Crystals of space group P-4m2 that contain sulfur screened for a target band gap

Which of 10 crystals of space group P-4m2 that contain sulfur has a band gap of 1.7 eV, within 0.1 eV? The band gap is calculated for one candidate at a time, with PBE in FLEUR. The candidates and their known mean atomic mass are as follows.

```
candidate,mean atomic mass (u)
Hg2SeS,128
Mg2TeS,52
Mg2SeS,40
CdZnS2,60
ZrHfS4,66
Cd2SeS,84
MgZnS2,38
Pb2SeS,131
Zn2SeS,60
Zn2TeS,73
```

Earlier results for crystals of space group P-4m2 that contain sulfur show that those with a higher mean atomic mass mostly have a smaller band gap. This guides the choice of the next candidate. The calculation for MgZnS2, the first candidate, yields 2.6 eV. Too high. We move to a higher mean atomic mass and take Zn2TeS, whose mean atomic mass is 73 u. The result is 0.9 eV. Since the value lies below the target, Mg2SeS follows, with its lower mean atomic mass of 40 u. It yields 2.8 eV. The value is above the target, which points to a higher mean atomic mass. Accordingly, ZrHfS4 (mean atomic mass 66 u) is calculated and gives 0.8 eV. A linear estimate from the last two results suggests a mean atomic mass of about 54 u. The closest remaining candidate is Mg2TeS, at 52 u, which yields 1.7 eV. This agrees with the target of 1.7 eV within the tolerance, which identifies the crystal sought after five runs.